**Crystals of space group I4/mmm that contain oxygen: selection of a candidate by density**

The question addressed is which of 8 crystals of space group I4/mmm that contain oxygen reaches a density of 4.917 g/cm³, within 0.200 g/cm³. The density is obtained candidate by candidate from PBE calculations in the unnamed code. The candidates are listed below together with their mean atomic mass, which is known beforehand.

```
candidate  mean atomic mass (u)
Mg2Te3O                   74.57
Sb4O                     100.61
Nb2MoO2                   62.75
Cd3O                      88.31
Mg3Cd2O5                  37.77
Zr2Pb2O3                  92.12
Zn2SbO4                   45.22
K2Nb2O                    56.00
```

Among crystals of space group I4/mmm that contain oxygen, a higher mean atomic mass has in earlier results mostly gone with a higher density, and the selection is guided accordingly.

The search begins with K2Nb2O, which gives 2.931 g/cm³. As the result falls short of the target, the next candidate should have a higher mean atomic mass. Cd3O, at 88.31 u, is chosen and yields 8.034 g/cm³. Drawing a straight line through the two most recent results, one expects the target at a mean atomic mass of roughly 68.57 u. Among those left, Nb2MoO2 (62.75 u) is nearest, and its result is 7.488 g/cm³. On the basis of the results so far and the rule that guided the search, the wanted crystal should have a mean atomic mass between 56.00 u and 62.75 u. None of the remaining untried candidates lies in that range, so the search ends here without a match. The closest result was that of K2Nb2O, with 2.931 g/cm³.